Searching over the strain along [0001] under uniaxial stress for a chosen volume per atom of HfTaNb2C4 (P-6m2)

Which strain along [0001] under uniaxial stress brings the volume per atom of HfTaNb2C4 (P-6m2) to 13.590 Å³, give or take 0.009 Å³? The calculations below, done with SevenNet-0 in SevenNet 0.13.0, settle it. Keep in mind that calculations could only be done for -2.25, -1.5, -0.75 and 0 %.

A first run at 0 % yields 13.707 Å³. Here the physics helps: stretching a crystal usually gives it more volume. With the current value too high, the search moves to -0.75 %, giving 13.646 Å³.

Based on a straight line through the previous two runs, about -1.44 % should do it. Running at -1.5 %, the nearest option, gives 13.587 Å³. With that, the target is met within tolerance and no further runs are needed.